Which of 12 crystals of space group P-3m1 that contain chlorine has a band gap of 2.31 eV, within 0.20 eV? This is answered by calculating the band gap of one candidate at a time, with PBE in VASP 6.6.1. Previous calculations provide the mean nearest-neighbour distance of each candidate. They are summarised in the table below.

\begin{tabular}{lr}
\hline
candidate & mean nearest-neighbour distance (Å) \\
\hline
LiInTl2Cl6 & 2.707 \\
Cs3BrCl2 & 3.655 \\
CsTlCl2 & 3.358 \\
Na3ICl2 & 2.949 \\
Cs2HfWCl6 & 2.764 \\
Rb3BrCl2 & 3.474 \\
KTlCl2 & 3.215 \\
Ca2NCl & 2.588 \\
Cs2CrAgCl6 & 2.678 \\
K3BrCl2 & 3.332 \\
Cs3Sb2Cl9 & 2.877 \\
Cs4VBiCl12 & 2.742 \\
\hline
\end{tabular}

Among crystals of space group P-3m1 that contain chlorine, earlier results suggest that a larger mean nearest-neighbour distance mostly goes with a larger band gap. The search uses this to choose the next candidate.

1. The search begins with Na3ICl2, which gives 2.96 eV.
2. That is above the target. The next candidate therefore has a smaller mean nearest-neighbour distance: Cs2HfWCl6, at 2.764 Å, which gives 0.53 eV.
3. A linear estimate from the last two results places the target near a mean nearest-neighbour distance of 2.900 Å. The closest remaining candidate is Cs3Sb2Cl9, at 2.877 Å. It gives 2.40 eV.

This crystal meets the target of 2.31 eV, which ends the search.